## The strain along [001] under uniaxial stress at which MgHgS2 (P-4m2) reaches the wanted volume per atom

You wanted to know what strain along [001] under uniaxial stress brings the volume per atom of MgHgS2 (P-4m2) to 23.742 Å³, give or take 0.008 Å³. I ran PBEsol calculations in Quantum ESPRESSO 7.5 to find out. The set-up only allows runs at -3, -2, -1 and 0 %, so I can't check any intermediate values.

At 0 %, the starting point, the result was 23.889 Å³.

Because stretching a crystal usually gives it more volume, a value that is too high tells you which side of the range to search. I therefore went to -2 % and got 23.791 Å³.

Going by a straight line through the two most recent runs, the target should lie near -3.0 %. I used the nearest available setting, -3 %, which gave 23.737 Å³.

That falls within the tolerance, so no further runs were needed.